At which biaxial strain in the (001) plane does the mean nearest-neighbour distance of CoPdSi2 (P2_1) come to 2.3757 Å, within 0.0004 Å? This is determined here with MACE-MPA-0 calculations carried out in MACE. Runs can be carried out only at -0.5, 0, +0.5 and +1 %, so the answer has to be found among these settings.

Starting at 0 %, the calculation returns 2.3784 Å. With the value above the target and only one run available, it is not clear in which direction to proceed, so the setting is tried at +1 % as well. This gives 2.3725 Å. The last two runs define a straight line that crosses the target at about +0.46 %. Of the available settings, +0.5 % is closest, and it yields 2.3758 Å. This result lies close enough to the target, so no further runs are needed.